So, for Sn2SeS3 (Imm2): which strain along [100] under uniaxial stress brings its density to 4.71 g/cm³, to within 0.01 g/cm³? We'll work it out with r2SCAN, using VASP 6.6.1. We can only run it at -2.4, -1.2, 0, +1.2 and +2.4 %, so those are the settings to pick from.

Starting at 0 %, we get 4.65 g/cm³. The value so far is too low, and we know that stretching a crystal usually lowers its density. That points us to -1.2 %, which gives 4.68 g/cm³. A straight line through the last two runs hits the target at about -2.4 %. The nearest setting we can use is -2.4 %, which gives 4.72 g/cm³. So we're within the tolerance, and that ends the search.

All the runs we just went through are collected below, in the order they were made.

```
strain (%)	density (g/cm³)
0	4.65
-1.2	4.68
-2.4	4.72
```